For Ge3SnTeSe3 (Pm), the biaxial strain in the (001) plane giving a density of 5.385 g/cm³ within 0.020 g/cm³ is located with rev-vdW-DF2 calculations in CP2K 2026.2. Runs exist for -1.2, 0, +1.2 and +2.4 % and for no other setting.

We start at 0 %, which gives 5.343 g/cm³. As stretching a crystal usually lowers its density and the result so far is too low, the search moves to -1.2 %, giving 5.442 g/cm³. The target of 5.385 g/cm³ falls between the results for -1.2 % and 0 %, two adjacent settings, and no available setting reaches it within tolerance. The closest run is 0 %, giving 5.343 g/cm³. Straight-line interpolation puts the target at roughly -0.5 %.